### Searching crystals that contain caesium for a chosen band gap

Which of 10 crystals that contain caesium has a band gap of 0.503 eV, within 0.090 eV? We calculate the band gap of one candidate at a time with PBEsol in SIESTA. We take the structures as relaxed with r2SCAN and do not relax them again. The search can draw on the mean atomic mass, known for all candidates and listed below.

```json
[
  {"candidate": "Cs2AgBiI2Br4 (I4/mmm)", "mean atomic mass (u)": 116},
  {"candidate": "Cs2TiAg2Te4 (P4_2/mcm)", "mean atomic mass (u)": 116},
  {"candidate": "CsLiNb2O6 (P4/mmm)", "mean atomic mass (u)": 42},
  {"candidate": "Cs2AuPI6 (P4/mmm)", "mean atomic mass (u)": 126},
  {"candidate": "Cs3RbPb4Br12 (Pm)", "mean atomic mass (u)": 114},
  {"candidate": "CsKAl2F8 (P-4m2)", "mean atomic mass (u)": 31},
  {"candidate": "Cs4TeSe5 (Cm)", "mean atomic mass (u)": 105},
  {"candidate": "Cs2Tl2Br3Cl3 (Fmm2)", "mean atomic mass (u)": 102},
  {"candidate": "Cs4Te5Se (Cm)", "mean atomic mass (u)": 125},
  {"candidate": "CsLuS2 (R-3m)", "mean atomic mass (u)": 93}
]
```

Among crystals that contain caesium, a higher mean atomic mass mostly goes with a smaller band gap, according to earlier results. The search uses this to pick its next candidate.

The first candidate is CsKAl2F8, and its band gap comes out at 6.585 eV.

To bring the value down, we try Cs2AuPI6, with a mean atomic mass of 126 u, which is higher. It returns 0.000 eV.

Since the value lies below the target, we choose Cs2AgBiI2Br4 for its lower mean atomic mass, 116 u. Its result is 0.955 eV.

Drawing a straight line through the latest two points, we expect the target at a mean atomic mass of about 121 u. Cs4Te5Se, with 125 u, is the nearest choice and returns 0.453 eV.

With that, the search finds its crystal and ends.